For Li2NbBiO6 (R3), which biaxial strain in the (0001) plane gives a volume per atom of 12.76 Å³, to within 0.04 Å³? Calculations with PBEsol, run in VASP 6.6.1, will tell us. The runs are restricted to -1, 0, +1 and +2 %, and no other settings can be used.

A first run at -1 % yields 12.52 Å³. The value so far is too low. Since stretching a crystal usually gives it more volume, the next setting should be +1 %, which gives 13.03 Å³. A linear estimate from the last two runs puts the target at about -0.1 %. The nearest setting we can use is 0 %, giving 12.77 Å³. This is within the tolerance, so the search stops here.